## Biaxial strain in its plane required for a target film height of BiSbSe3 (single layer)

At which biaxial strain in its plane does the film height of BiSbSe3 (single layer) reach 7.006 Å, within 0.010 Å? Calculations with r2SCAN in VASP 6.6.1 answer this. Settings other than -2, -1, 0, +1 and +2 % are not available.

The first run, at 0 %, gives 6.931 Å.

The result falls short of the target, and one run cannot show the way, so a run at +1 % follows. It yields 6.863 Å.

By a straight line through the last two results, the target lies at about -1.1 %. Run at the nearest setting, -1 %: 7.000 Å.

The result is within the tolerance, so the search stops here, after three runs.